Goal: find a crystal among 11 crystals of three elements with an entropy at 298 K of 14.2 J/(K·mol of atoms) ± 0.7 J/(K·mol of atoms). Each candidate gets its own LDA run in VASP. The table lists the mean nearest-neighbour distance of each candidate, known from previous calculations.

```
candidate     structure  mean nearest-neighbour distance (Å)
Li2AlPd           F-43m                                 2.59
Sc2AsP           P4/mmm                                 2.64
NaCoO2             R-3m                                 2.00
LiMgN      half-Heusler                                 2.13
HfPtSi     half-Heusler                                 2.60
Mg2AgRh         Heusler                                 2.71
TiNbMo2         Heusler                                 2.72
LiAlAg2         Heusler                                 2.67
K4SeS            P4/mmm                                 3.16
Li2PdSb           F-43m                                 2.70
Mg8SiGe3          Pm-3m                                 2.72
```

Guide for the choice: in earlier results for crystals of three elements, those with a larger mean nearest-neighbour distance mostly also have a higher entropy at 298 K.

Candidate 1 is HfPtSi, with an entropy at 298 K of 31.0 J/(K·mol of atoms). The result is above the target, so the next candidate should have a smaller mean nearest-neighbour distance. NaCoO2 has 2.00 Å and comes out at 14.4 J/(K·mol of atoms). This crystal fits the target of 14.2 J/(K·mol of atoms). The search ends here.